**Finding the pressure that gives GaBN2 (P-6m2) a chosen mean nearest-neighbour distance**

The question is this. At what pressure does the mean nearest-neighbour distance of GaBN2 (P-6m2) reach 1.678 Å, within 0.001 Å? We answer it with HSE06+D3 calculations in VASP. Only a fixed set of settings is allowed: 0, 1, 2, 3 and 4 GPa.

The first run is at 0 GPa. It gives 1.682 Å.
So far the value is too high. Since pressure usually brings the atoms closer together, the search moves to 1 GPa. The result is 1.680 Å.
A straight line through the last two runs reaches the target at about 2.0 GPa. The nearest setting available is 2 GPa. It gives 1.678 Å.
The result falls within the tolerance. No further runs are needed.